# Finding the pressure that gives Co4Si3Ge (R3) a chosen volume per atom

This section describes a search for the pressure that brings the volume per atom of Co4Si3Ge (R3) to 11.03 Å³, within a tolerance of 0.03 Å³. All runs used PBE in SIESTA. The setting can take only the values 0, 2.5, 5 and 7.5 GPa, and no other values were available for the calculations.

The first run, at 0 GPa, gives 11.37 Å³. At this point the value is too high. It is known that pressure lowers the volume per atom. Following this, we chose 5 GPa, which gives 11.11 Å³. Fitting a straight line to the last two points gives an estimate of about 6.5 GPa. The next run is at the nearest available setting, 7.5 GPa, and gives 10.98 Å³. The search ends without a setting that satisfies the tolerance. Although the target of 11.03 Å³ falls between the results at 5 GPa and 7.5 GPa, both miss it by more than the tolerance. The nearer result is that of 7.5 GPa, at 10.98 Å³, and interpolating linearly gives about 6.5 GPa.